Here we look for a crystal with a band gap of 0.520 eV, within 0.060 eV, among 13 crystals that contain phosphorus. One candidate at a time is calculated with LDA using VASP.

To guide the choice, the table below gives the known mean atomic mass for every candidate.

```
candidate,mean atomic mass (u)
B3SbAsP (P3m1),43.3
Al2Ga3As4P (Cm),59.4
In2BAsP2 (P-3m1),62.9
TaFeP (Pnma),89.3
B6Sb5P (P3m1),58.7
AlGa2P3 (Imm2),43.2
Al3In3Sb5P (P3m1),88.8
ZnSnP2 (I-42d),61.5
VP (P6_3/mmc),41.0
GaAlP2 (R3m),39.7
B2SbP (P-4m2),43.6
MnCuP (Pnma),49.8
AlP (wurtzite),29.0
```

For crystals that contain phosphorus, earlier results show a common pattern: when the mean atomic mass is higher, the band gap is mostly smaller. Let's use that to pick candidates.

First on the list is Al3In3Sb5P, which gives a band gap of 0.000 eV.

That falls short, so the next candidate is In2BAsP2, with a lower mean atomic mass of 62.9 u. Its result is 0.000 eV.

Because the result is too low, we choose MnCuP, whose mean atomic mass of 49.8 u is lower. Its result is 0.000 eV.

This is too low, so a crystal with a lower mean atomic mass is taken next: GaAlP2, with 39.7 u. It gives 1.414 eV.

Using a straight line through the two latest results, the estimate is a mean atomic mass of about 46.1 u. Of the candidates left, B2SbP (43.6 u) is closest, and its result is 0.534 eV.

This crystal matches the target, which ends the search after five runs.